For ZnHgS2 (Cm), the question is which strain along [010] under uniaxial stress gives a minimum direct gap of 0.842 eV, with a tolerance of 0.008 eV. The runs use r2SCAN in VASP 6.6.1. Calculations are available only at -3, -1.5, 0, +1.5 and +3 %.

The first run, at +3 %, gives 0.952 eV.

At the first setting, which lies at the edge of the range, the value was too high. The search continues on the only side left, with +1.5 %, and the result is 0.919 eV.

On a straight line through the last two runs, the target falls at roughly −2.0 %. The next run is therefore at −1.5 %, which gives 0.837 eV.

This meets the target of 0.842 eV within the tolerance, which ends the search.